Our task is to find the pressure at which MnB2 (P6/mmm) has a volume per atom of 7.15 Å³, within 0.02 Å³. Calculations with PBEsol, run in VASP 6.6.1, will answer it. We can carry out runs at 0, 5, 10, 15 and 20 GPa and at no other settings.

We begin at 0 GPa and obtain 7.42 Å³.

So far the value is too high. Physics gives a clear hint here: pressure lowers the volume per atom. Following that hint, we move to 5 GPa and obtain 7.28 Å³.

The last two points, joined by a straight line, reach the target at about 9.6 GPa. At 10 GPa, the nearest setting, the result is 7.15 Å³.

The search is finished, since this value is close enough to 7.15 Å³. It took three runs.